### Band gap of Ta2O5 (Pmmn) as a function of biaxial strain in the (100) plane

The biaxial strain in the (100) plane giving Ta2O5 (Pmmn) a band gap of 4.848 eV (within 0.030 eV) is sought. Each run uses DD-r2SCANH in VASP. Input structures: relaxed with r2SCAN. Runs are available only at -1.6, 0, +0.8 and +1.6 %.

Initial setting -1.6 %, result 4.287 eV. Result of the first run is below the target. That run already sat at the limit of the range, so the search can only move one way. 0 % gives 4.546 eV. From a linear fit to the last two runs, target near +1.87 %. Closest setting +1.6 % gives 4.840 eV. The result is close enough to 4.848 eV. Search ends.

The runs so far are listed below in chronological order.

```
strain (%)  band gap (eV)
-1.6                4.287
0                   4.546
1.6                 4.840
```